**Screening crystals of space group P3m1 that contain selenium for a target minimum direct gap**

Aim: find among 10 crystals of space group P3m1 that contain selenium one whose minimum direct gap is 0.98 eV, within 0.02 eV. Candidates are run one by one with optB88-vdW in SIESTA 5.4.2. The crystal structures had been relaxed beforehand with rev-vdW-DF2. Known values of mean atomic mass for all candidates:

```
candidate	mean atomic mass (u)
WMo3Te2Se6	100.06
W3MoSe3S5	87.06
Mo4Te7Se	113.00
PtSnSe2S2	89.31
WMoTe3Se	123.59
ZrPtSe2S2	84.73
W2Mo2Te5Se3	119.54
ScGe2SbSe5	78.54
W4Te7Se	142.29
Mo2Te3Se	108.95
```

Previous results suggest that, for crystals of space group P3m1 that contain selenium, the minimum direct gap is mostly smaller where the mean atomic mass is higher. Candidates are picked with this in mind.

We begin with ZrPtSe2S2. Its minimum direct gap is calculated as 1.01 eV.

That is too high, so a crystal with a higher mean atomic mass is next: W3MoSe3S5, whose mean atomic mass is 87.06 u. It gives 1.27 eV.

The rule of thumb fails for W3MoSe3S5, whose result is further off than before. So more than mean atomic mass is at work here. Carrying on. Since that is too high, Mo4Te7Se is run next for its higher mean atomic mass (113.00 u). It gives 0.56 eV.

Linear estimate from the last two results: a mean atomic mass of about 97.66 u. The closest remaining candidate is WMo3Te2Se6, at 100.06 u, which gives 0.97 eV.

This crystal is the one sought, and the search ends.